For ZrHfSe2S2 (single layer), I searched for the biaxial strain in its plane that brings the electron affinity to 5.292 eV ± 0.004 eV. All runs used PBE in VASP. The available settings are limited to -1, 0, +1 and +2 %, and I have no runs at any other value.

I started at +2 % and obtained 5.202 eV. I started at the end of the available range and got a value that was too low. That leaves only the settings on one side, and I continued with 0 %, which gave 5.259 eV. From a straight line through the last two runs I expected the target near -1.2 %. The run at -1 %, the nearest setting, gave 5.289 eV. The result lies within the tolerance of the target, so no further runs are needed.